Using PET-OMat-S in UPET 0.3.1, we calculated the elastic constant C44 for one candidate at a time in order to find which of 9 crystals that contain titanium reaches 50.2 GPa within 5.0 GPa.

The table below gives the formation energy of every candidate as known from previous calculations.

```
candidate         formation energy (eV/atom)
Ti2VMn4W (R-3m)                       -0.298
TiCdBi2 (R-3m)                         0.085
TiAlCN (P4/mmm)                       -0.871
Ti2WSiC4 (P3m1)                        0.037
Ti2VPt (Heusler)                      -0.514
Ti2VCN2 (I4/mmm)                      -1.319
TiTa3Si4 (Pm-3m)                      -0.166
TiCrSiC (R3m)                         -0.408
Ti3Mo2C2N3 (R3m)                      -0.881
```

For crystals that contain titanium, previous calculations indicate that those with a higher formation energy mostly have a lower elastic constant C44, and the next candidate was chosen on this basis.

The search started with TiTa3Si4, yielding 12.1 GPa. The result lies below the target. The next candidate, TiCrSiC, has a lower formation energy (-0.408 eV/atom) and gave 13.8 GPa. Since the value was too low, Ti2VPt was calculated next, its formation energy of -0.514 eV/atom being lower. The result was 49.0 GPa. The search therefore converged on Ti2VPt, which gave 49.0 GPa, after three runs.